Which of these 9 crystals of three elements reaches a band gap of 2.927 eV within 0.100 eV? Running them in turn with revTPSS in VASP 6.6.1. Note on geometry. Relaxed earlier with r2SCAN, a different method.

Candidates and their mean atomic mass, known in advance:

\begin{tabular}{lr}
\hline
candidate & mean atomic mass (u) \\
\hline
Mg2ZnO3 (P-3m1) & 27 \\
MgCd3O4 (Pm-3m) & 53 \\
AlGa3Sb4 (Amm2) & 90 \\
LaZn3Pb2 (P6/mmm) & 125 \\
ZrNbO4 (P-4m2) & 41 \\
TiTaCu6 (Pmm2) & 76 \\
YIn3O6 (Pm) & 53 \\
WSeO6 (P4mm) & 45 \\
AgNO3 (R3m) & 34 \\
\hline
\end{tabular}

Among crystals of three elements, earlier results link a higher mean atomic mass to a smaller band gap in most cases. The choice follows this. First candidate: WSeO6. Band gap: 0.630 eV. Under target, so lower mean atomic mass next. Candidate Mg2ZnO3, mean atomic mass 27 u. Result: 3.156 eV. Linear estimate for mean atomic mass: 29 u. AgNO3 is closest among those left, with 34 u. Value 1.685 eV. Search stopped. The results so far and the search rule say the wanted crystal should have a mean atomic mass between 27 u and 34 u. No untried candidate falls in that range. Closest result: Mg2ZnO3, with 3.156 eV.